Which biaxial strain in the (100) plane gives TiO2 (P4_2/mnm) a maximum zone-centre phonon frequency without LO shift of 797.78 cm⁻¹, to a tolerance of 3.00 cm⁻¹? Runs with PET-MAD-S 1.6 in UPET settle the question. Results can be obtained at -3, -1.5, 0, +1.5 and +3 % and at no other setting.

The first calculation, at -3 %, yields 805.90 cm⁻¹.
At the extreme setting used first, the value was too high. This leaves only the settings on one side to be tried. The run at 0 % gives 780.37 cm⁻¹.
A straight line through the last two runs reaches the target at about -2.0 %. The nearest available setting, -1.5 %, gives 791.82 cm⁻¹.
Settings -3 % and -1.5 %, which are neighbours, give results either side of 797.78 cm⁻¹, and neither lies within the tolerance, so no setting is found. The closest result is that of -1.5 %, namely 791.82 cm⁻¹. A straight-line estimate puts the target at about -2.1 %.